## Thickness of a film with (100) faces needed for a target density of states near the Fermi level of MoAs2 (C2/m)

Aim: find the thickness of a film with (100) faces at which the density of states near the Fermi level of MoAs2 (C2/m) reaches 0.625 states/eV per atom, within 0.007 states/eV per atom. Calculations with r2SCAN in GPAW 26.7.0 answer this. The crystal structures were relaxed beforehand with PBEsol, a different method. The choice of setting is limited to 4, 7.9, 11.9 and 15.8 Å.

Run 1 is at 7.9 Å. It gives 0.611 states/eV per atom. Too low. With one run, the way to go is unclear. The second run, at 4 Å, gives 0.629 states/eV per atom. This matches 0.625 states/eV per atom within the tolerance. The search stops after two runs.